# The Fermi velocity of TiNbN2 (P4/mmm) as a function of biaxial strain in the (100) plane

To pin down the biaxial strain in the (100) plane at which TiNbN2 (P4/mmm) had a Fermi velocity of 7.812 ×10⁵ m/s, within 0.007 ×10⁵ m/s, a series of rev-vdW-DF2 runs was made in CP2K. Only a fixed set of settings was available for the simulations: -2, -1, 0, +1 and +2 %.

The search began at 0 %, which gave 7.725 ×10⁵ m/s.

The first value was too low. Without knowing which way to move, we ran a second calculation at +1 %, which gave 7.653 ×10⁵ m/s.

According to a linear estimate from the last two points, the target lay at about -1.2 %. The run at -1 %, the nearest setting, gave 7.793 ×10⁵ m/s.

The result moved toward the target without reaching it, so the search continued to -2 %, which gave 7.826 ×10⁵ m/s.

The search ended without a match. Between -2 % and -1 %, adjacent in the list of settings, the result passed through 7.812 ×10⁵ m/s, but neither run was close enough. The nearer result belonged to -2 %, at 7.826 ×10⁵ m/s. Drawing a straight line between the two suggested the target would be reached at roughly -1.6 %.

The table that follows records all the runs in the order they took place.

| strain (%) | mean Fermi velocity (×10⁵ m/s) |
|---|---|
| 0 | 7.725 |
| 1 | 7.653 |
| -1 | 7.793 |
| -2 | 7.826 |